The question was at which thickness of a film with (11-20) faces the ionisation energy of Li4SeS (R-3m) reached 5.836 eV, within 0.005 eV. It was answered with HSE06 calculations in VASP. The calculations used structures previously relaxed with PBE. Runs were available for 4.2, 6.2, 8.3 and 10.4 Å, and only for these.

A first run was made at 8.3 Å. It gave 5.924 eV. Since the result was too high and a single run gave no direction, a second run followed at 6.2 Å. The result was 5.910 eV. Since the last step had not gone far enough, the search continued to 4.2 Å. The result was 5.838 eV. This lay close enough to 5.836 eV, and the search was ended after three runs.